Which biaxial strain in the (001) plane gives TiSiO4 (Cmmm) a mean nearest-neighbour distance of 1.81 Å, within 0.01 Å? Calculations with rigid-ion Morse, carried out in LAMMPS, settle this. No settings other than -2, -1, 0, +1 and +2 % can be run.

The first setting tried is 0 %. It gives 1.84 Å. So far the value is too high. The relevant fact is that stretching a crystal usually moves its atoms apart. Accordingly, -2 % is tried next. Its result is 1.81 Å. This meets the target of 1.81 Å within the tolerance. Two runs were needed in total.